This entry follows a search among 8 crystals that contain bromine for a formation energy of -0.31 eV/atom, to within 0.03 eV/atom. Each candidate was calculated in turn with rVV10 in the unnamed plane-wave code. The volume per atom of each candidate is known from earlier calculations and listed below.

```
candidate   structure  volume per atom (Å³)
Cd2FeBr5Cl       P3m1                  27.2
CdSnBr4        P4/nmm                  33.3
Sn3I5Br          P3m1                  40.4
MnFePBr          Pmm2                  18.6
Pb3I5Br          P3m1                  41.7
Ga2BrN           P3m1                  21.2
FeNi2Br5Cl       P3m1                  23.5
Ge3I5Br          P3m1                  35.5
```

For crystals that contain bromine, previous calculations suggest a simple rule: where the volume per atom is larger, the formation energy is mostly lower. The next candidate is picked accordingly.

Starting with Ge3I5Br, the calculated formation energy is -0.74 eV/atom.

The value falls short, which points to a crystal with a smaller volume per atom. Next is FeNi2Br5Cl (23.5 Å³), giving -0.69 eV/atom.

Below the target, so the search turns to a smaller volume per atom. For MnFePBr, with a volume per atom of 18.6 Å³, the result is -0.11 eV/atom.

A linear estimate from the last two results points to a volume per atom near 20.3 Å³. The closest remaining candidate is Ga2BrN, at 21.2 Å³, which yields -0.29 eV/atom.

This crystal is the one we were looking for, so the search stops here.